Screening the minimum direct gap of crystals that contain silicon

The question is which of 8 crystals that contain silicon has a minimum direct gap of 1.38 eV, within 0.10 eV. The minimum direct gap is calculated with r2SCAN in VASP, one candidate at a time. The table below lists the formation energy of every candidate, taken from earlier calculations.

\begin{tabular}{lrr}
\hline
candidate & structure & formation energy (eV/atom) \\
\hline
SnSiO4 & I4\_1md & -2.27 \\
BaHfSi3O9 & P-6c2 & -3.37 \\
Ag2HgSiTeSe3 & Cm & -0.26 \\
Si4GeSnN8 & Pm & -0.81 \\
Si3SnO8 & C2/m & -2.56 \\
ZrSiSe4 & I4\_1/amd & -0.89 \\
CdAg2SiTe4 & I-4 & -0.23 \\
ZrHf2SiO8 & P2 & -3.50 \\
\hline
\end{tabular}

The choice is guided by earlier results for crystals that contain silicon: in these, a higher formation energy mostly comes with a smaller minimum direct gap.

The search opens with Si3SnO8, at 4.29 eV.

The value is too high, which points to a higher formation energy. The next candidate, Ag2HgSiTeSe3 at -0.26 eV/atom, gives 0.32 eV.

A linear estimate from the last two results places the target near a formation energy of -0.87 eV/atom. The closest remaining candidate is ZrSiSe4 (-0.89 eV/atom), which yields 1.32 eV.

This is the crystal that matches 1.38 eV, found after three runs.